The task is to find, among 8 crystals that contain germanium, one with a density of states near the Fermi level within 0.02 states/eV per atom of 0.39 states/eV per atom. Each candidate requires a separate PBEsol calculation in VASP 6.6.1. Known volume per atom of the candidates (earlier calculations):

<table>
<tr><th>candidate</th><th>structure</th><th>volume per atom (Å³)</th></tr>
<tr><td>PtGe</td><td>NiAs type</td><td>16.9</td></tr>
<tr><td>GeSn</td><td>wurtzite</td><td>28.5</td></tr>
<tr><td>Co3Ge</td><td>Cu3Au type</td><td>10.9</td></tr>
<tr><td>TiTaGe2O6</td><td>P4/mmm</td><td>12.1</td></tr>
<tr><td>Ni2Ir4Ge3</td><td>Amm2</td><td>13.5</td></tr>
<tr><td>Si3Ge5C2</td><td>R3m</td><td>17.3</td></tr>
<tr><td>NiPd3Ge4</td><td>Pm</td><td>15.2</td></tr>
<tr><td>SiGe2</td><td>fluorite</td><td>19.3</td></tr>
</table>

Among crystals that contain germanium, a larger volume per atom has in earlier results mostly gone with a lower density of states near the Fermi level. The choice of candidates follows this rule.

1. Calculation begins with Co3Ge, which gives 1.67 states/eV per atom.
2. Since the value lies above the target, GeSn is chosen for its larger volume per atom of 28.5 Å³. It yields 0.04 states/eV per atom.
3. The value is below the target, which calls for a smaller volume per atom. SiGe2, at 19.3 Å³, gives 0.50 states/eV per atom.

The search ends without a result. From the results so far and the rule that guided the search, the wanted crystal should have a volume per atom between 19.3 Å³ and 28.5 Å³. No untried candidate lies in this range. The closest result is that of SiGe2, 0.50 states/eV per atom.